## Choosing the biaxial strain in its plane for a wanted minimum direct gap of ZrHfS4 (single layer)

Which biaxial strain in its plane brings the minimum direct gap of ZrHfS4 (single layer) to 1.752 eV, within 0.020 eV? r2SCAN calculations in VASP give the answer. Settings are limited to 0, +1.5, +3 and +6 %.

Starting at 0 % gives 1.581 eV. The opening run took the outermost setting and fell short of the target. This leaves a single direction open. Moving to +3 % gives 1.888 eV.

From the last two runs, a straight line points to about +1.7 %. Running at the nearest setting, +1.5 %, gives 1.744 eV. The result is within tolerance, which ends the search after three runs.